## Locating a wanted elastic constant C11 among crystals of space group P3m1

One candidate at a time, MACE-MPA-0 calculations in MACE 0.3.16 give the elastic constant C11 of 9 crystals of space group P3m1, with the aim of reaching 117 GPa within 20 GPa. Values of the volume per atom for all candidates come from earlier calculations and are shown here.

```
candidate      volume per atom (Å³)
Hg3Te2Se                      35.10
CrWMo2N4                       9.68
Al3NiPt                       15.11
TaV2CN2                        9.73
Zr3Ta3Al2C4                   14.42
ZrCrSiN3                       9.57
Zn4Hg4Te3SeS4                 27.59
LaGdTeO2                      21.28
Ge11C                         21.59
```

Since earlier results for crystals of space group P3m1 show that those with a larger volume per atom mostly have a lower elastic constant C11, the volume per atom of each candidate offered a guide to where its elastic constant C11 would lie.

1. The first candidate is CrWMo2N4, and its elastic constant C11 comes out as 621 GPa.
2. With the value too high, a candidate with a larger volume per atom follows. Hg3Te2Se, whose volume per atom is 35.10 Å³, gives 61 GPa.
3. This is too low, so a crystal with a smaller volume per atom is next: Ge11C, whose volume per atom is 21.59 Å³. It gives 126 GPa.

Ge11C meets the target with 126 GPa, after three runs.